### Hunting through films that contain lead for a target ionisation energy

Which of 10 films that contain lead has an ionisation energy of 6.38 eV, within 0.03 eV? I calculated the ionisation energy with r2SCAN in GPAW, one candidate at a time. Earlier calculations already give the band gap of each candidate, and I have collected them in the table below.

| candidate | crystal structure | film | band gap (eV) |
|---|---|---|---|
| MgPbTeSe(11-20) | R3m | 6.4 Å | 0.98 |
| Pb2TeSe(110) | P4mm | 6.3 Å | 1.33 |
| CdPbSeS(11-20) | P3m1 | 8.1 Å | 1.75 |
| PbSnS2(010) | Amm2 | 4.1 Å | 1.70 |
| CdPb2S3(100) | Immm | 8.0 Å | 1.63 |
| Pb3Se2S(11-20) | P-3m1 | 4.3 Å | 1.88 |
| Pb4TeSeS2(100) | C2/m | 7.0 Å | 0.65 |
| Pb4Te2SeS(010) | C2/m | 8.8 Å | 1.36 |
| PbSO3(010) | P2_1/m | 5.4 Å | 3.73 |
| Cd2Pb3Se5(010) | C2/m | 12.0 Å | 1.24 |

Among films that contain lead, earlier results suggest that a larger band gap mostly goes with a higher ionisation energy. That gave me a way to choose. I started with Pb4Te2SeS(010), which gives 4.88 eV. The result is below the target, so I picked PbSO3(010), whose band gap is larger at 3.73 eV. It gives 6.37 eV. This crystal fits the target of 6.38 eV, and I stopped there after two runs.